PBE+D3(BJ) calculations in VASP locate the biaxial strain in the (100) plane that gives W2Mo2Se7S (Cm) a minimum direct gap of 1.19 eV, within 0.01 eV. The setup permits calculations at -1.5, -0.75, 0, +0.75 and +1.5 % and at no other settings.

At 0 %, the first run yields 1.23 eV. That is too high, and one run does not show which way to go, so the second run uses -1.5 %. It gives 1.14 eV. From the last two runs, a linear estimate gives about -0.67 %. The closest setting is -0.75 %, and it gives 1.19 eV. That meets the target of 1.19 eV within the tolerance, and the search stops.